The aim here is a mean nearest-neighbour distance of 2.112 Å for ZrTiCrN3 (Imm2), accurate to 0.002 Å, and the setting to vary is the biaxial strain in the (001) plane. All runs use PBE in Quantum ESPRESSO. The calculations are limited to a fixed set of settings, namely -2, -1, 0, +1 and +2 %, and no values in between are available.

A first run at +2 % yields 2.128 Å. The value so far is too high. Since stretching a crystal usually moves its atoms apart, the next setting should lie on the side this indicates, and so we take +1 %, which gives 2.119 Å. A straight line through the last two runs reaches the target at about +0.2 %. The nearest available setting is 0 %, and it gives 2.111 Å. With this the target of 2.112 Å is reached within the tolerance, and the search ends after three runs.